The question considered here is which biaxial strain in the (111) plane gives AgCl (rock salt) a minimum direct gap of 4.163 eV, to within 0.007 eV. It is answered with GLLB-SC calculations carried out in GPAW. The geometries were not optimised in this step, having previously been relaxed with PBE. The set of settings at which calculations were possible is limited to -3, -2, -1 and 0 %.

The starting point is -3 %, for which the calculation returns 4.018 eV.

A value that is too low at an extreme setting leaves only one direction open. Accordingly, -2 % was examined next, and it gave 4.076 eV.

The last step moved the value in the right direction but not far enough, so the next calculation goes further, to -1 %. It gives 4.123 eV.

On a linear estimate from the last two points, the target should be reached at roughly -0.1 %. At 0 %, the nearest setting available, the calculation gives 4.160 eV.

This value meets the target of 4.163 eV within the tolerance, so no further runs are required.

The following table gathers the runs described in this section, listed in the order in which they were performed.

| strain (%) | minimum direct gap (eV) |
|---|---|
| -3 | 4.018 |
| -2 | 4.076 |
| -1 | 4.123 |
| 0 | 4.160 |